The question here is at which strain along [010] under uniaxial stress the mean nearest-neighbour distance of Ba2GePbF12 (C2/m) reaches 2.0868 Å, within 0.0006 Å. Calculations with PW91 in SIESTA 5.4.2 are used to answer it. Calculations are available only at the following settings: -4.5, -3, -1.5 and 0 %.

A first calculation at −3 % yields 2.0826 Å. With the result too low, we can rely on a simple physical fact: stretching a crystal usually moves its atoms apart. The setting that this suggests next is −1.5 %, and it gives 2.0870 Å. This is within the tolerance, so the search ends here after two runs.